The question is which thickness of a film with (110) faces brings the density of states near the Fermi level of TiRu (CsCl type) to 0.717 states/eV per atom, within 0.003 states/eV per atom. It is answered with PBEsol in FLEUR MaX-R8.1. The structures used here come from an earlier relaxation with LDA. Values are available at 6.4, 8.6, 10.7 and 12.8 Å. Other settings have no entries.

First run: at 8.6 Å, 0.709 states/eV per atom. Too low. A single run gives no direction, so we try 10.7 Å. The result is 0.660 states/eV per atom. This moved away from the target. So we go the other way, to 6.4 Å. The result is 0.716 states/eV per atom. This is within the tolerance. The search ends here.